### Finding the share of Si replaced by C that gives Si (I4/mmm) a chosen density

Let's find the share of Si replaced by C at which the density of Si (I4/mmm) hits 2.52 g/cm³, within 0.06 g/cm³. We use UPET with PET-OMat-S for each run. The settings we can run are 0, 25, 50, 75 and 100 %, and those are the only ones available to us.

A first run at 75 % gives 3.13 g/cm³. That is too high, and from one run we can't tell which way to go. So we try 100 % as well, which gives 3.31 g/cm³. Wrong direction. We turn around and try 50 %, which gives 2.91 g/cm³. The linear estimate from the last two runs is about 1 %. We take 0 %, the nearest setting we have, which gives 2.16 g/cm³. A straight line through the two most recent points crosses the target at about 24 %. Running at the nearest setting, 25 %, gives 2.55 g/cm³. This result is close enough to the target of 2.52 g/cm³, which ends the search.

For reference, the table collects all of those runs in sequence.

```
share replaced (%)  density (g/cm³)
75                             3.13
100                            3.31
50                             2.91
0                              2.16
25                             2.55
```